### TiNbMo2 (Imm2): adjusting strain along [100] under uniaxial stress to reach a target transverse strain

We look for the strain along [100] under uniaxial stress that brings the transverse strain of TiNbMo2 (Imm2) to −0.28 %, within 0.05 %, calculating each setting with PBEsol in VASP. Only the settings -1.6, -0.8, +0.8 and +1.6 % are available, so the search is limited to these values.

Run one is at +1.6 %. It gives −0.50 %.
The value so far is too low. Since a crystal that is stretched in one direction usually shrinks across it, we move to −0.8 %, which gives 0.26 %.
Following a straight line through the two latest results, the target should lie near +0.91 %. The run at +0.8 %, the nearest setting, gives −0.25 %.
This meets the target of −0.28 % within the tolerance. The search is complete.